To establish the biaxial strain in the (001) plane that gives Al2NiRu (P4/mmm) a minimum optical phonon frequency of 181.10 cm⁻¹, within 0.70 cm⁻¹, a series of PBEsol calculations is run in VASP. Calculations are available only at -3, -2, -1 and 0 %.

A first calculation at 0 % yields 166.86 cm⁻¹.

A value that is too low at the very edge of the range leaves only one direction open. Accordingly, −2 % is tried next, with a result of 176.95 cm⁻¹.

A straight line through the last two runs reaches the target at about −2.8 %. The nearest available setting lies at −3 %, where the result is 180.76 cm⁻¹.

The result meets the target of 181.10 cm⁻¹ within the tolerance, so the search stops after three runs.